Goal: find the biaxial strain in the (0001) plane at which AlSb (wurtzite) has a density of 4.045 g/cm³ (±0.010 g/cm³). All runs used r2SCAN in VASP. Runs are only available at 0, +0.8, +1.6 and +2.4 %.

A first run at +2.4 % gives 4.025 g/cm³. So far the result is too low. Because stretching a crystal usually lowers its density, the setting moves to +0.8 %, which gives 4.127 g/cm³. Since the target falls between +0.8 % and +2.4 %, I tried +1.6 % in between and got 4.076 g/cm³. The target of 4.045 g/cm³ lies between the results for +1.6 % and +2.4 %, which are adjacent settings, yet neither is within the tolerance. +2.4 % comes closest at 4.025 g/cm³. Linear interpolation puts the crossing near +2.09 %.